Among 13 crystals of space group I4/mmm, one with a formation energy of -2.211 eV/atom within 0.100 eV/atom is the goal. We compute the formation energy candidate by candidate with SevenNet-l3i5 in SevenNet 0.13.0.

For every candidate, the mean atomic mass is available beforehand and appears in the table below.

| candidate | mean atomic mass (u) |
|---|---|
| Zn2Cd3S5 | 63 |
| In2Pb3O6 | 86 |
| WMo2 | 125 |
| MnCo5Pt2 | 92 |
| Ni9Sn2Sb | 74 |
| K4TaBiSb2O12 | 49 |
| Ba4ZrTiSn2O12 | 56 |
| Zr3C2N | 52 |
| LiCuO | 29 |
| Ba2ZrO4 | 61 |
| Cd4CI4 | 108 |
| Mg3Zn2O5 | 28 |
| TiIn2Co5N2 | 60 |

The search draws on a trend among crystals of space group I4/mmm: in earlier results, those with a higher mean atomic mass mostly show a higher formation energy. First in line is LiCuO, with a calculated formation energy of -1.201 eV/atom. To bring the result down, the next candidate is Mg3Zn2O5, whose mean atomic mass of 28 u is lower. It gives -2.144 eV/atom. The result for Mg3Zn2O5, -2.144 eV/atom, meets the target, so the search stops after two runs.